This section searches 12 crystals that contain gold for a formation energy of -0.37 eV/atom ± 0.03 eV/atom. Calculations use PET-OMat-S in UPET, one candidate at a time.

For each candidate, the volume per atom from earlier calculations is listed below.

| candidate | structure | volume per atom (Å³) |
|---|---|---|
| Rb2InAuI6 | Fm-3m | 42.180 |
| AgAuPd2 | Heusler | 16.612 |
| In5Au6Bi | R32 | 23.901 |
| Al2Au2C3 | R3m | 13.653 |
| PrAuPb | P6_3/mmc | 26.859 |
| K2InAuCl6 | Fm-3m | 28.914 |
| In4CuAuSn4 | C2 | 25.076 |
| AgAu2Sn | P4/mmm | 19.832 |
| AuPtSn2 | P-3m1 | 22.187 |
| InAu2Pd | P4/mmm | 17.981 |
| AuIrGe2 | Pmn2_1 | 17.367 |
| InAu2BSe4 | I-4 | 23.833 |

The choice of the next candidate follows a trend seen in earlier results for crystals that contain gold: a larger volume per atom mostly comes with a lower formation energy.

For AuIrGe2, the first candidate, the calculation gives -0.08 eV/atom. Since the value is above the target, AuPtSn2 is chosen for its larger volume per atom (22.187 Å³). Result: -0.38 eV/atom. This crystal fits the search, which ends after two runs.